## Adjusting pressure to reach a target maximum zone-centre phonon frequency without LO shift in TiSi2 (Fddd)

This search finds the pressure that brings the maximum zone-centre phonon frequency without LO shift of TiSi2 (Fddd) to 457.3 cm⁻¹, with a tolerance of 3.0 cm⁻¹. All runs were done with PET-MAD-S 1.6 in UPET. Only the settings 0, 3, 6 and 12 GPa can be used here, so any value in between has to be judged from these runs.

The first run, at 0 GPa, gives 425.5 cm⁻¹. Starting from an extreme setting, the first result was too low. Settings on that side are exhausted by definition, so we move inward to 3 GPa. The result there is 441.1 cm⁻¹. The last two runs suggest, by a straight line, a setting of about 6.1 GPa. At 6 GPa, the closest available, the result is 456.0 cm⁻¹. That result is close enough to the target, and the search ends.